## Density of ZrTi2MoN4 (R3m) as a function of biaxial strain in the (10-10) plane

The question addressed is at which biaxial strain in the (10-10) plane the density of ZrTi2MoN4 (R3m) comes to 6.73 g/cm³, within 0.01 g/cm³. It is answered with PBEsol calculations in VASP. Calculations can be carried out at 0, +1.2, +2.4 and +3.6 % and at no other settings.

The search is started at 0 %, where 7.00 g/cm³ is obtained. Because stretching a crystal usually lowers its density, and the value so far is too high, the search was moved to +2.4 %. A value of 6.82 g/cm³ was found. A straight-line estimate through the last two points gives about +3.6 %. The nearest available setting is +3.6 %, and it yields 6.73 g/cm³. This meets the target: at +3.6 %, a value of 6.73 g/cm³ is obtained.